The question is which biaxial strain in the (11-20) plane gives GaAlP2 (R3m) a minimum direct gap of 1.744 eV, with a tolerance of 0.020 eV. PBE+D3(BJ) calculations in CP2K settle it. The crystal structures were relaxed beforehand with PBE. Runs are restricted to 0, +1, +2 and +3 %, and the search is confined to these settings.

At +2 %, the first calculation gives 1.576 eV. Since the result is too low and a single run says nothing about direction, 0 % is tried next. The result is 1.851 eV. A straight line through the last two runs reaches the target at about +0.8 %. The nearest available setting, +1 %, gives 1.737 eV. This is within the tolerance. The search is complete after three runs.